# Search over the strain along a shortest lattice vector under uniaxial stress for a desired minimum direct gap of Ga4In2Se3S3 (single layer)

For Ga4In2Se3S3 (single layer), the aim is a minimum direct gap of 1.69 eV within 0.03 eV. The strain along a shortest lattice vector under uniaxial stress is varied, and each setting is calculated with PBE in GPAW. The crystal structures used here had been relaxed beforehand with PBEsol. The available settings for this search are 0, +1.5, +3 and +6 %, so the answer has to be taken from these alone.

A first calculation at 0 % gives a value of 2.18 eV. With the first run at the extreme setting and its value too high, there is no room to move outward. The search proceeds with +3 % and obtains 1.92 eV. A straight line through the last two runs reaches the target at about +5.7 %. The nearest available setting is +6 %, which gives 1.68 eV. This is within the tolerance of the target, so the search ends here.